# Choice of the share of Pd replaced by Pt for a prescribed longitudinal speed of sound of ScPdSb (half-Heusler)

At which share of Pd replaced by Pt does ScPdSb (half-Heusler) attain a longitudinal speed of sound of 4.84 km/s (tolerance 0.02 km/s)? This is addressed with PBEsol calculations performed in the unnamed plane-wave code. Calculations are available only at the following settings: 0, 25, 50, 75 and 100 %.

At 50 %, the initial calculation yields 4.76 km/s. Too low. To determine the trend, a second run is made at 75 %, yielding 4.68 km/s. Taking the last two results as linear gives about 25 % for the target. The nearest available setting is 25 %, with 4.85 km/s. This meets the target of 4.84 km/s within tolerance, and the search stops.